### The shear modulus of crystals of three elements: locating a target value

Which crystal has a shear modulus of 9.83 GPa, within 2.00 GPa? There are 11 crystals of three elements to choose from. We calculate the shear modulus for one at a time, with CHGNet 0.3.0 in the chgnet package. Each candidate's mean nearest-neighbour distance is known from earlier calculations and is shown in the table.

```
candidate,mean nearest-neighbour distance (Å)
HfV3O8 (P2/m),1.916
MgBe2N2 (P-3m1),1.856
Ga4As3P (P-43m),2.416
Zn2CdO3 (Cmc2_1),2.041
NiCu5O8 (R-3m),1.940
TiCuO2 (R-3m),1.916
MnIn2F4 (I4/mmm),2.209
MgBe2P2 (P-3m1),2.302
CdCO3 (R-3c),1.508
SiGe3C4 (P-43m),1.937
MgFe2O4 (spinel),2.014
```

Among crystals of three elements, a larger mean nearest-neighbour distance mostly goes with a lower shear modulus. This is known from earlier results, and it guides our choice. For CdCO3, the first candidate, we get 21.91 GPa. This is too high. So we pick a crystal with a larger mean nearest-neighbour distance: MgBe2N2, with 1.856 Å. It gives 96.18 GPa. The value for MgBe2N2 went away from the target. The mean nearest-neighbour distance is clearly not the only factor. The search continues. We are too high. A crystal with a larger mean nearest-neighbour distance should help. Ga4As3P has 2.416 Å and gives 8.77 GPa. So this is the crystal we wanted. The search took three runs.